Target: a lattice parameter a of 3.326 Å for Mn2Sb2O5 (P-3m1), within 0.002 Å. The setting to vary is the pressure. All runs use rev-vdW-DF2 in VASP 6.6.1. Settings are fixed in advance. They are 0, 1.5, 3 and 4.5 GPa, and runs are possible at these only.

First run: at 0 GPa, the value is 3.349 Å. The value so far is too high. It is known that pressure usually shortens the lattice parameters. The next setting is therefore 1.5 GPa. It gives 3.337 Å. A straight line through the last two runs reaches the target at about 2.9 GPa. The nearest available setting is 3 GPa. It gives 3.326 Å. This is within the tolerance. The search ends.